**Screening of films with (10-10) faces for surface energy**

The objective is to find, among 14 films with (10-10) faces, a crystal whose surface energy is 0.29 J/m² within 0.07 J/m². Each candidate is calculated separately with MACE-MPA-0+D3(BJ) in MACE.

The table below lists the mean nearest-neighbour distance of each candidate, as known from earlier calculations.

\begin{tabular}{lrrr}
\hline
candidate & crystal structure & film & mean nearest-neighbour distance (Å) \\
\hline
AlInO3(10-10) & P6\_3/mmc & 5.6 Å & 1.90 \\
GaSb(10-10) & wurtzite & 15.2 Å & 2.63 \\
SiSnC2(10-10) & P6\_3mc & 5.8 Å & 1.90 \\
AlInCu2O4(10-10) & P-3m1 & 13.3 Å & 1.90 \\
CdTe(10-10) & wurtzite & 12.1 Å & 2.80 \\
RhAgO2(10-10) & P6\_3/mmc & 5.3 Å & 2.02 \\
Cs2ScCoBr6(10-10) & P-3m1 & 6.6 Å & 2.85 \\
In6SbAs2P3(10-10) & P31m & 12.8 Å & 2.58 \\
AlN(10-10) & wurtzite & 13.5 Å & 1.86 \\
CdO(10-10) & wurtzite & 6.3 Å & 2.14 \\
GeS2(10-10) & P3\_221 & 11.5 Å & 2.23 \\
GaN(10-10) & wurtzite & 13.8 Å & 1.91 \\
SiO2(10-10) & P3\_121 & 5.7 Å & 1.59 \\
Sn3N4(10-10) & P6\_3/m & 7.6 Å & 2.03 \\
\hline
\end{tabular}

Among films with (10-10) faces, a larger mean nearest-neighbour distance has in earlier results mostly gone with a lower surface energy. The choice of candidates is guided accordingly. The search begins with Sn3N4(10-10). Its surface energy is calculated as 1.33 J/m². The result lies above the target, so GaSb(10-10) is taken next because of its larger mean nearest-neighbour distance of 2.63 Å. It gives 0.60 J/m². To lower the result, the next crystal has a larger mean nearest-neighbour distance: CdTe(10-10), at 2.80 Å. Its calculation gives 0.30 J/m². This crystal matches the target of 0.29 J/m² within the tolerance. The search ends after three runs.